# Targeting a given effective electron mass within crystals that contain oxygen

The candidates are 12 crystals that contain oxygen, and the target is an effective electron mass of 0.388 mₑ, within 0.050 mₑ. Calculations with PBEsol in Quantum ESPRESSO treat them one at a time.

The following table collects the band gap of each candidate from earlier calculations.

| candidate | structure | band gap (eV) |
|---|---|---|
| Ba2ZnWO6 | Fm-3m | 3.0 |
| ZrTiO4 | I4_1/a | 3.2 |
| Rb3BrO | Pm-3m | 0.4 |
| Cs2ZnCdO3 | Pc | 0.9 |
| MgZn2Ga2O6 | R3m | 1.2 |
| ScHf2AgO6 | I-42m | 1.9 |
| K3NaBr2O | I4mm | 1.1 |
| La2Ti2O7 | Fd-3m | 2.9 |
| ZrAg2WO6 | R-3 | 1.4 |
| Ga2O3 | C2/m | 2.2 |
| MgGa2In2CdO8 | Cm | 1.3 |
| Ba2MgB2O6 | R-3m | 4.8 |

For crystals that contain oxygen, earlier results link a larger band gap with a larger effective electron mass in most cases, which indicates where to look next.

The search opens with MgGa2In2CdO8, at 0.204 mₑ. The next candidate, ScHf2AgO6, has a larger band gap of 1.9 eV, chosen because the last result was too low. Its result is 0.423 mₑ. This crystal meets the target of 0.388 mₑ, so the search ends after two runs.